# Tuning the strain normal to the plane of BN (zinc blende) by changing the biaxial strain in the (001) plane

Here we want to know what biaxial strain in the (001) plane brings the strain normal to the plane of BN (zinc blende) to 0.40 %, within a tolerance of 0.09 %. Each step is a calculation with PBE+D4 using VASP. For this question, the allowed settings are -2, -1, +1 and +2 %. A run at any other setting is not possible.

As a first run, we take +2 %. This gives -0.91 %.

So far the value is too low. Since a crystal that is stretched in a plane usually gets thinner across it, the next setting should lie on the side this points to, so we try -1 %. It gives 0.45 %.

Since this lies within the tolerance, no further runs are needed.

An interpolation between the runs suggests that exactly 0.40 % lies at about -0.89 %.